The aim is to identify which of 11 crystals that contain magnesium has an elastic constant C11 of 69 GPa, within 5 GPa. The elastic constant C11 is calculated for one candidate at a time, using MACE-MPA-0 in MACE 0.3.16.

The following table gives the volume per atom of each candidate, taken from previous calculations.

| candidate | structure | volume per atom (Å³) |
|---|---|---|
| SrLi2MgAsPO8 | P3 | 11.603 |
| Mg4As2Te | P4/mmm | 25.340 |
| Mg2Zn3CdTe6 | P3m1 | 32.581 |
| MgZn4O5 | I-4 | 12.362 |
| MgZn4S5 | I-4 | 20.768 |
| Mg3SeO6 | R-3 | 10.630 |
| MgZn2P2 | P-3m1 | 17.901 |
| MgZnTe2 | R3m | 32.221 |
| MgCu4O5 | R3m | 11.764 |
| Mg2Cd2SeS3 | P3m1 | 25.778 |
| Mg4Te3Se | P-4m2 | 32.289 |

Previous calculations on crystals that contain magnesium show a tendency for the elastic constant C11 to be lower when the volume per atom is larger. This tendency informs the choice of the next candidate.

Starting with Mg4Te3Se, the result obtained is 62 GPa. As the result is too low, a candidate with a smaller volume per atom is taken next. For MgZnTe2 (32.221 Å³), the calculation gives 65 GPa. This crystal is therefore the one sought, and the search ends after two runs.